This search asks at which biaxial strain in the (0001) plane ZrMoN2 (P-6m2) reaches a Fermi velocity of 2.662 ×10⁵ m/s, within 0.006 ×10⁵ m/s. FLEUR with PBE supplies the values. Before these calculations, the crystal structures were relaxed with PBEsol. The available runs use -1, -0.5, 0, +0.5 and +1 %, and nothing lies in between.

At 0 %, the first calculation yields 2.678 ×10⁵ m/s. The value is too high, but one run cannot tell us the direction. So we try +1 % and obtain 2.770 ×10⁵ m/s.

The direction is wrong, so we switch sides and calculate at −1 %. The result is 2.631 ×10⁵ m/s. A straight line through the last two runs reaches the target at about −0.55 %. The nearest available setting is −0.5 %, and it gives 2.648 ×10⁵ m/s. Neither −0.5 % nor 0 % reaches the target within the tolerance, although their results lie on either side of 2.662 ×10⁵ m/s, and no setting exists between them. The search therefore reports −0.5 %, the closer of the two, with 2.648 ×10⁵ m/s. Connecting the two results by a straight line gives about −0.27 % for the target.